Among 11 crystals of space group P4/mmm that contain oxygen, we seek one whose density of states near the Fermi level is 0.31 states/eV per atom within 0.01 states/eV per atom, calculating candidates one by one with rSCAN in VASP. Structural relaxation had been carried out in advance with PBEsol. The table below gives the mean atomic mass of each candidate, which is known in advance.

| candidate | mean atomic mass (u) |
|---|---|
| Ba2CuHgO4 | 75.3 |
| TaPb2BiO6 | 90.0 |
| Sr2HfNbO6 | 54.3 |
| NbSnPb2O6 | 72.2 |
| Sr2ZrRuO6 | 46.4 |
| Sr2ZrOsO6 | 55.3 |
| VPb2BiO6 | 77.0 |
| NbPb2BiO6 | 81.2 |
| ScV2AgO6 | 35.1 |
| Ba2TiNbO6 | 51.1 |
| Ba2TiTaO6 | 59.9 |

Earlier results for crystals of space group P4/mmm that contain oxygen show that those with a higher mean atomic mass mostly have a lower density of states near the Fermi level, and this guides the choice of candidate. Starting with VPb2BiO6, one obtains a density of states near the Fermi level of 0.06 states/eV per atom. The next candidate, ScV2AgO6, has a lower mean atomic mass, namely 35.1 u, since the last result was too low. Its value is 0.31 states/eV per atom. The result agrees with the target of 0.31 states/eV per atom to within the tolerance, so this crystal is the one required.